## Tuning the mean nearest-neighbour distance of SiGe3 (P-4m2) by shear strain between [100] and [001]

The task is to find the shear strain between [100] and [001] for which the mean nearest-neighbour distance of SiGe3 (P-4m2) equals 2.4346 Å, allowing 0.0010 Å. Runs are done with PET-OMat-S in UPET. Only 0, +1.5, +3 and +4.5 % can be run, and nothing else is available.

At 0 % the result is 2.4480 Å.

An end setting was used first and its value is too high. Only one side is left to search, and +3 % comes next, with 2.4347 Å.

2.4347 Å at +3 % meets the target of 2.4346 Å. Done in two runs.